Task: find the pressure at which the volume per atom of NiSi (Pnma) reaches 11.61 Å³, within 0.04 Å³. Calculations with r2SCAN in the unnamed plane-wave code answer this. At -2, -1, 0, 0.3, 0.7, 1.5, 3, 5, 7.5 and 10 GPa a run is possible, and at no other setting.

At 1.5 GPa, the first result is 11.82 Å³. So far the result is too high, and pressure lowers the volume per atom. That points to 3 GPa, which gives 11.72 Å³. From the last two runs, a linear estimate gives roughly 4.65 GPa. 5 GPa is the nearest setting on offer, and it yields 11.60 Å³. With 11.60 Å³, the run at 5 GPa meets the target. This took three runs in all.